Which of 14 crystals of space group P-4m2 has an effective hole mass of 0.250 mₑ within 0.050 mₑ? To answer this, the effective hole mass was calculated candidate by candidate using PBEsol in CP2K. The band gap of each candidate, taken from earlier calculations, is listed below.

| candidate | band gap (eV) |
|---|---|
| LaTaO4 | 1.97 |
| Nb2Fe2SbAs | 0.39 |
| ZnCdSe2 | 0.61 |
| Ti2Pt2SiGe | 0.91 |
| MgZnSe2 | 1.52 |
| NaMgCuTe2 | 0.81 |
| NbBiO4 | 0.43 |
| Al4AsP3 | 1.34 |
| GaAlP2 | 1.49 |
| YTaO4 | 2.36 |
| B2PN | 0.30 |
| ScNbO4 | 1.75 |
| Zr3GeO8 | 1.05 |
| LuTaO4 | 2.04 |

Within crystals of space group P-4m2, earlier results link a larger band gap to a larger effective hole mass in most cases. The candidates were chosen on this basis.

First, Nb2Fe2SbAs was calculated. The result is 0.996 mₑ.

The result is too high. The next candidate, B2PN, has a smaller band gap (0.30 eV) and gives 0.250 mₑ.

This crystal is the one sought, and the search ends after two runs.